We want to find the biaxial strain in the (001) plane at which LuAu (CsCl type) has a mean nearest-neighbour distance of 3.067 Å, within 0.002 Å. The runs are done with r2SCAN in VASP 6.6.1. Keep in mind that calculations are available only at 0, +1, +2 and +3 %, so the answer has to be one of these settings.

A first run at +1 % gives 3.042 Å. So far the result is too low. Recall that stretching a crystal usually moves its atoms apart. Following that, we try +2 % next and obtain 3.054 Å. A straight line through the last two runs reaches the target at about +3.1 %. The nearest available setting is +3 %, which gives 3.068 Å. That is within the tolerance, which ends the search after three runs.